This page records a search among 8 crystals of space group R-3c for a volume per atom of 21.4 Å³ (tolerance 0.8 Å³). Each candidate was calculated individually with PBE as implemented in the unnamed plane-wave code.

Each candidate is listed below together with its known mean atomic mass.

```
candidate  mean atomic mass (u)
Sc3Si2                       38
Sr3Cl2                       67
Al4Co                        33
B2I3                         80
Sn3As2                      101
Bi3P2                       138
AlP3                         30
Mg2H3                        10
```

Among crystals of space group R-3c, a higher mean atomic mass has in earlier results mostly gone together with a larger volume per atom, and the search makes use of this.

A first calculation on Sr3Cl2 yields 35.5 Å³.

As the result exceeds the target, the search moves to a lower mean atomic mass. The next candidate, Mg2H3 (10 u), yields 10.5 Å³.

Linear estimate from the last two points: target at a mean atomic mass of about 35 u. Closest remaining candidate: Al4Co, at 33 u. Result: 15.5 Å³.

As the result falls short of the target, the search moves to a higher mean atomic mass. The next candidate, Sc3Si2 (38 u), yields 23.5 Å³.

With four runs completed, the search is closed without a result. The wanted crystal is expected to have a mean atomic mass somewhere between 33 u and 38 u, according to the results and the rule followed throughout, and no untried candidate meets this condition. The closest value was 23.5 Å³, found for Sc3Si2.